**Finding the pressure that gives VB2 (P6/mmm) a target minimum optical phonon frequency**

Task: find the pressure at which the minimum optical phonon frequency of VB2 (P6/mmm) reaches 491.0 cm⁻¹, within 3.0 cm⁻¹. Each run calculates the minimum optical phonon frequency with PET-OMAD-S in UPET 0.3.1. Calculations can be run at 0, 5, 10 and 15 GPa and at no other settings.

Starting at 0 GPa, the result is 459.8 cm⁻¹.

The first run used an end of the available range and gave a value below the target. Only settings on one side remain, so 10 GPa is run next. It gives 490.3 cm⁻¹.

The result lies within the tolerance of the target, and the search stops after two runs.